Which of 13 crystals that contain oxygen has a maximum zone-centre phonon frequency without LO shift of 664.1 cm⁻¹, to within 7.0 cm⁻¹? To answer this, the maximum zone-centre phonon frequency without LO shift is calculated with PET-OMat-S in UPET 0.3.1 for one candidate at a time.

Previous calculations supply the following values of the mean nearest-neighbour distance for the candidates.

| candidate | structure | mean nearest-neighbour distance (Å) |
|---|---|---|
| Ba2VRuO6 | P4/mmm | 2.151 |
| NbCoMo2O10 | P4mm | 1.770 |
| Cd2CoTeO6 | Fm-3m | 2.109 |
| RbV2BiO6 | I-42m | 2.097 |
| CaIr2O6 | P-31m | 2.028 |
| ScTiSb2O6 | Pmm2 | 1.990 |
| LaFe2BiO6 | R-3 | 2.067 |
| SrBi2O6 | P-31m | 2.202 |
| NbIr2MoO8 | Pm | 2.000 |
| TiNbO4 | Pmn2_1 | 1.991 |
| VCoO4 | Cmmm | 1.892 |
| Sc2TiBiO6 | R3 | 2.053 |
| InFe3O6 | R3 | 2.011 |

For crystals that contain oxygen, earlier results suggest that a larger mean nearest-neighbour distance usually accompanies a lower maximum zone-centre phonon frequency without LO shift, and the candidates are chosen with this in mind. Sc2TiBiO6 is calculated first and gives 600.9 cm⁻¹. Being too low, this value points to a crystal with a smaller mean nearest-neighbour distance. ScTiSb2O6, with 1.990 Å, is calculated next and gives 744.3 cm⁻¹. A straight line through the preceding two results meets the target at a mean nearest-neighbour distance of approximately 2.025 Å. The candidate closest to this is CaIr2O6, with 2.028 Å, and it yields 618.0 cm⁻¹. The last two results, joined by a straight line, point to a mean nearest-neighbour distance of about 2.014 Å. This is best matched among the remaining candidates by InFe3O6 (2.011 Å), for which the value is 613.0 cm⁻¹. With InFe3O6, the result moves away from the target, in contrast to what the rule of thumb suggests. Since the mean nearest-neighbour distance is clearly not decisive by itself, the search is continued. To raise the result, the search moves to a smaller mean nearest-neighbour distance, selecting TiNbO4 (1.991 Å). The value obtained is 665.0 cm⁻¹. This identifies the crystal sought, and the search concludes after five runs.